Screening of crystals that contain aluminium for a target Grüneisen parameter

Which of 13 crystals that contain aluminium has a Grüneisen parameter of 0.8, within 0.1, is determined by calculating the Grüneisen parameter for one candidate at a time with PET-OMAD-S in UPET. The table below lists the bulk modulus of each candidate, taken from earlier calculations.

```
candidate     structure  bulk modulus (GPa)
Al2InSbP2         I-4m2                  65
Al4AsP3            P3m1                  80
Al3Ga5Au4         P-43m                  92
Al4AsP3           P-43m                  78
Al2InAs2P         I-4m2                  67
TaNbAl6            Cmmm                 121
Al5BN6             P31m                 216
TiAl2              Cmcm                  98
Al2Pt      antifluorite                 133
Al2SbP             P3m1                  63
AlGaF6              R-3                  36
TaAl3            P4/mmm                 107
Al2GaP3            P3m1                  81
```

Earlier results for crystals that contain aluminium show that those with a higher bulk modulus mostly have a larger Grüneisen parameter. For crystals that contain aluminium, this is used to guide the choice.

Calculation of the first candidate, TaAl3, yields 2.3. With the result too high, AlGaF6 is calculated next, as its bulk modulus of 36 GPa is lower. The value obtained is 0.8. This result is close enough to 0.8, and the crystal is taken as the one sought. In total, two runs were made.